Choosing from crystals of space group Immm by Young's modulus

Which of 10 crystals of space group Immm has a Young's modulus of 509 GPa, within 20 GPa? I calculated the Young's modulus for one candidate at a time, using PET-OMAD-S in UPET. The volume per atom for each candidate, from earlier calculations:

| candidate | volume per atom (Å³) |
|---|---|
| Na2PtS2 | 19.7 |
| CoW2B2 | 10.1 |
| HfVB4 | 8.8 |
| HfTa2C3 | 11.3 |
| Zr3CN2 | 12.1 |
| YAl4N5 | 9.7 |
| ZrTa6C7 | 11.1 |
| Si3SnO8 | 8.9 |
| Sc3Al2N5 | 10.1 |
| Sn3SbAs2 | 24.9 |

For crystals of space group Immm, earlier results show a lower Young's modulus mostly in those with a larger volume per atom. The search follows this.

1. I started with Sn3SbAs2. Its Young's modulus comes out as 69 GPa.
2. Too low. I moved to a smaller volume per atom with CoW2B2 (10.1 Å³), which gives 502 GPa.

So this crystal is the one that was wanted, and no further candidates need to be checked.